At which strain along [001] under uniaxial stress does the density of Zr3HfO8 (Pmm2) come to 7.50 g/cm³, to within 0.01 g/cm³? Calculations with PET-OMAD-S+D3(BJ) in UPET 0.3.1 are used to find out. Only the settings -1.2, 0, +1.2 and +2.4 % can be run.

The first run, at +2.4 %, gives 7.29 g/cm³. Stretching a crystal usually lowers its density, and the value so far is too low. The next run accordingly uses 0 % and yields 7.43 g/cm³. A straight line through the last two points meets the target at about -1.2 %, so the next run is at -1.2 %, the nearest available setting. It gives 7.49 g/cm³. This is within the tolerance, and the search ends.